Goal of this workflow: a volume per atom of 33.15 Å³ (within 0.02 Å³) for HgTe (zinc blende), reached by adjusting the biaxial strain in the plane normal to [001]. Each run is an LDA calculation in the unnamed plane-wave code. Calculations are possible at -3, -2.5, -2, -1.5, -1, -0.5, 0, +0.5, +1, +2 and +3 %, and at no other settings.

At 0 %, the first calculation comes out at 33.31 Å³. The result so far is too high. Since stretching a crystal usually gives it more volume, the next run moves to -0.5 %, which gives 33.21 Å³. A straight line through the last two runs reaches the target at about -0.80 %. The nearest available setting is -1 %, which gives 33.11 Å³. Between -1 % and -0.5 %, two adjacent settings, the result crosses 33.15 Å³, but neither lands within the tolerance. The nearest result is 33.11 Å³, from -1 %. Interpolating linearly between them gives an estimate of about -0.80 %.